We look for the biaxial strain in the (001) plane at which LaTaO4 (Cmc2_1) has a band gap of 3.06 eV (to within 0.02 eV), using PBE in VASP 6.6.1. Runs can be performed at -1.5, 0, +1.5 and +3 %, but not at any intermediate setting.

Our first run is at -1.5 % and gives 3.56 eV. The first run used an end setting of the range and gave a value that is too high, so only settings on one side remain. We therefore continue with +1.5 %, which gives 3.21 eV.

Drawing a straight line through the latest two points puts the target near +2.8 %. At +3 %, the closest setting, the result is 3.07 eV. This matches the target of 3.06 eV within the tolerance, so the search ends.

Below is a summary of every run so far, listed in the order they were done.

| strain (%) | band gap (eV) |
|---|---|
| -1.5 | 3.56 |
| 1.5 | 3.21 |
| 3 | 3.07 |